Among 11 films that contain selenium, we looked for an ionisation energy of 5.634 eV to within 0.050 eV, calculating one candidate at a time with LDA in VASP 6.6.1. The crystal structures had been relaxed with r2SCAN before these calculations. Earlier calculations had given the band gap for every candidate, as shown in the following table.

| candidate | crystal structure | film | band gap (eV) |
|---|---|---|---|
| Sn3TeSe2(100) | Immm | 4.4 Å | 0.691 |
| TlAgSe(010) | Pnma | 11.5 Å | 0.920 |
| Mg4Se3S(11-20) | P-6m2 | 4.5 Å | 2.484 |
| Cd5Te4Se(100) | I-4m2 | 9.1 Å | 1.181 |
| ZnPbSeS(10-10) | P6_3mc | 10.2 Å | 1.122 |
| Cd3SeS2(010) | Imm2 | 12.6 Å | 1.104 |
| ThSeO(100) | P4/nmm | 8.0 Å | 1.703 |
| Zn3Se2S(100) | Cmc2_1 | 17.6 Å | 1.731 |
| BeSe(110) | zinc blende | 9.2 Å | 2.111 |
| Cd2TeSe(010) | Pmn2_1 | 8.9 Å | 1.189 |
| ZnCd2Te2Se(010) | Imm2 | 8.8 Å | 1.017 |

For films that contain selenium, earlier results indicated that the ionisation energy is mostly higher where the band gap is larger. The choice was guided by this. A first calculation for Sn3TeSe2(100) gave 4.678 eV. Too low. The next candidate, Zn3Se2S(100), had a larger band gap of 1.731 eV and came out at 5.986 eV. Since the result was too high, we chose Cd5Te4Se(100), with a smaller band gap (1.181 eV). Its result was 5.525 eV. A linear estimate gave about 1.311 eV for the band gap. The closest candidate left was Cd2TeSe(010), with 1.189 eV, and it came out at 5.665 eV. This crystal met 5.634 eV, which ended the search after four runs.